Among 11 crystals that contain silver, one with a formation energy of -0.796 eV/atom within 0.050 eV/atom is sought. SevenNet-0 calculations in SevenNet 0.13.0, one candidate at a time.

Known mean nearest-neighbour distances of the candidates, taken from earlier calculations, are listed below.

| candidate | structure | mean nearest-neighbour distance (Å) |
|---|---|---|
| CuAgSi4As6 | Cm | 2.4144 |
| NiAgPd4Sn2 | Pmmm | 2.8048 |
| InAgAuPd | P3m1 | 2.7424 |
| NiAgPCl | R3m | 2.3468 |
| Al5Cu3AgAu | Cm | 2.5041 |
| Li3AgO3 | P4_2/mnm | 1.9642 |
| HfAg3 | Cu3Au type | 2.9747 |
| AgBiO2 | C2/m | 2.1136 |
| Mg2CdAg | Heusler | 2.9573 |
| Ga2Cd4AgAuO8 | C2 | 2.0200 |
| YAgSeO | R3m | 2.4972 |

For crystals that contain silver, earlier results link a larger mean nearest-neighbour distance mostly to a higher formation energy. The choice of candidates follows this.

The first candidate, NiAgPd4Sn2, gives -0.343 eV/atom. The result is too high, which points to a smaller mean nearest-neighbour distance. The next candidate is therefore Al5Cu3AgAu, with a mean nearest-neighbour distance of 2.5041 Å, and it gives -0.220 eV/atom. The result for Al5Cu3AgAu runs against the rule of thumb, showing that more than mean nearest-neighbour distance matters. The search continues. Since the value is too high, we try AgBiO2, which has a smaller mean nearest-neighbour distance of 2.1136 Å. Result: -0.826 eV/atom. Match found after three runs: this crystal meets -0.796 eV/atom within tolerance.